The task is to find the biaxial strain in the (0001) plane at which the volume per atom of Zn2SeS (P3m1) reaches 22.216 Å³, within 0.040 Å³, using SevenNet-0 calculations in SevenNet 0.13.0. The available settings were limited to 0, +1, +2 and +3 %.

With the setting at 0 %, the first result is 21.909 Å³.

The value so far is too low. Since stretching a crystal usually gives it more volume, the next setting is +1 %, which gives 22.189 Å³. That result lies close enough to 22.216 Å³, so no further run is needed.